Here the goal is a strain normal to the plane of 1.460 % for Co11Pd3 (P3m1), to within 0.100 %, by adjusting the biaxial strain in the (0001) plane. I did the calculations with MACE-MPA-0 in MACE. For this I'm restricted to runs at -2.4, -1.2, +1.2 and +2.4 %.

At -1.2 % the first calculation gives 0.698 %.

So far the value is too low. We know that a crystal that is stretched in a plane usually gets thinner across it, so the next setting I tried was -2.4 %. It gave 1.393 %. That falls inside the tolerance, and the search took two runs in total.